### Finding a target in-plane stress for WO3 (P4/nmm) by varying the biaxial strain in the (001) plane

Our question is simple to state: what biaxial strain in the (001) plane brings the in-plane stress of WO3 (P4/nmm) to 3.389 GPa, to within 0.700 GPa? Calculations with PBEsol in VASP 6.6.1 will tell us. Runs are available at -1.5, -0.75, +0.75 and +1.5 % and at no other settings.

We start at -1.5 % and get -6.954 GPa. Our current value is too low. Because more stretching needs more tensile stress, the next run uses +0.75 %, and the result is 3.574 GPa.

This lies within the tolerance, so we are done. If we interpolate between our runs, the setting that gives exactly 3.389 GPa is about +0.710 %.